The question is at which pressure the mean nearest-neighbour distance of PtMo3 (Pm-3n) reaches 2.5347 Å, within 0.0030 Å. We answer it with EAM calculations in LAMMPS. Only 0, 5, 10 and 20 GPa are possible settings for a run here.

Starting from 0 GPa, we obtain 2.5961 Å. The value so far is too high. Since pressure usually brings the atoms closer together, the next setting to try is 5 GPa, and it gives 2.5799 Å. A straight line through the last two runs reaches the target at about 19.0 GPa. The nearest available setting is 20 GPa, and it gives 2.5364 Å. That is within the tolerance, so the search stops here.